Finding the biaxial strain in the (0001) plane that gives Hf2Be2AlSb (P-6m2) the wanted strain normal to the plane

The question is simple to state: what biaxial strain in the (0001) plane gives Hf2Be2AlSb (P-6m2) a strain normal to the plane of 1.373 %, to within 0.100 %? Calculations with LDA in GPAW provide the answer. I can only run the calculation at the following settings: -1.6, -0.8, +0.8 and +1.6 %.

At +0.8 % the calculation gives -0.755 %. My result is too low at this point. Since a crystal that is stretched in a plane usually gets thinner across it, the next setting should be -1.6 %. It gives 1.384 %. That is close enough to the target of 1.373 %, and I stop after two runs.